The share of Pt replaced by Pd at which the longitudinal speed of sound of Pt4Si3Ge (Pm) attains 5.223 km/s, to within 0.040 km/s, is to be determined. For this purpose, calculations are carried out with PET-MAD-S 1.6 using UPET 0.3.1. The settings open to calculation are restricted to 25, 50, 75 and 100 %.

At 25 %, the first run yields 4.507 km/s. A value that is too low was obtained in the first run, which used the end point of the range of settings. The remaining settings all lie on one side of it, and 75 % is taken next. It gives 5.053 km/s. If the last two runs are joined by a straight line, the target is reached at about 91 %. The nearest setting that can be used is 100 %, where the value is 5.245 km/s. The deviation from the target of 5.223 km/s is within the tolerance, so the search stops here, after three runs in all.